Our task is to find the strain along [100] under uniaxial stress for which the volume per atom of AlGaAsP (Cm) comes to 22.07 Å³, allowing a deviation of 0.02 Å³. The calculations are done with GFN1-xTB in tblite 0.8.0. Keep in mind that the search is limited to the settings -1.5, 0, +1.5 and +3 %, because runs can only be carried out at these.

To start, we try 0 %, which gives 22.22 Å³.

The result so far is too high. Since stretching a crystal usually gives it more volume, the next setting should lie on the side that corrects this, so we ran −1.5 %, which gave 22.07 Å³. The value is within the tolerance, which completes the search after two runs.